Among 10 crystals of two elements, we seek one whose volume per atom equals 22.14 Å³ within 1.00 Å³. The volume per atom is computed with PBE in VASP 6.6.1, for a single candidate per run.

Before the search, the mean atomic mass of each candidate is available. The values are these:

```
candidate    structure  mean atomic mass (u)
Cs3Re       Cu3Au type                 146.2
Cs4Zn            Pm-3m                 119.4
Si7Ge             R-3m                  33.7
TaBr       zinc blende                 130.4
Zr3F2           P6/mmm                  62.3
CuO             I4_132                  39.8
Ti3C        Cu3Au type                  38.9
Ru4Si3           Im-3m                  69.8
CaB               C2/m                  25.4
Sm3Ta            Im-3m                 158.0
```

Among crystals of two elements, a higher mean atomic mass mostly goes with a larger volume per atom, as earlier results show. We use this to choose which candidate to calculate. The first calculation, for Si7Ge, gives 20.77 Å³. We are below the target and go to a higher mean atomic mass: the calculation for Ti3C, with a mean atomic mass of 38.9 u, yields 12.75 Å³. Ti3C does not follow the rule of thumb: its result lies further from the target. This shows that the mean atomic mass is not all that matters. The search continues. Since we are below the target, we move to a higher mean atomic mass. Zr3F2, at 62.3 u, gives 22.22 Å³. The calculation for Zr3F2 gives 22.22 Å³, which meets the target of 22.14 Å³. In total, three runs were needed.